## A target bulk modulus among crystals that contain calcium

We are looking for a crystal among 10 crystals that contain calcium whose bulk modulus is 53.48 GPa to within 1.00 GPa. The bulk modulus is calculated for one candidate after another, using PBEsol in VASP 6.6.1. The following table gives, for each candidate, the volume per atom found in earlier calculations.

| candidate | volume per atom (Å³) |
|---|---|
| Ca3TlN (Pm-3m) | 23.246 |
| BaCa2S3 (P-3m1) | 25.452 |
| BaCa2PbO (P4/mmm) | 26.041 |
| Ca2Mg4Te3S3 (C2/m) | 23.591 |
| Ca4Se3S (Pm-3m) | 24.642 |
| Ca12Si3SnO4 (Im-3m) | 20.663 |
| Ca3SnSe (Pm-3m) | 31.379 |
| Ca2PBr (P-6m2) | 30.716 |
| CaPb3Te4 (Pm-3m) | 33.054 |
| Ca2TiSnO6 (R3) | 12.695 |

Our choice was guided by earlier results for crystals that contain calcium, which show that those with a larger volume per atom mostly have a lower bulk modulus.

1. Our first choice is Ca2PBr, with a calculated bulk modulus of 36.84 GPa.
2. This is too low, so we next take a crystal with a smaller volume per atom: BaCa2PbO, whose volume per atom is 26.041 Å³. It gives 48.30 GPa.
3. Drawing a straight line through the last two results, we expect the target near a volume per atom of 23.928 Å³. The closest remaining candidate is Ca2Mg4Te3S3 (23.591 Å³), which yields 43.23 GPa.
4. The result for Ca2Mg4Te3S3 does not fit the rule of thumb, since it lies further from the target than before. More than the volume per atom must play a part, so we keep searching. Since we are below the target, we look for a smaller volume per atom. For Ca3TlN it is 23.246 Å³, and the result is 52.92 GPa.

So this is the crystal that was sought, and the search ends at this point.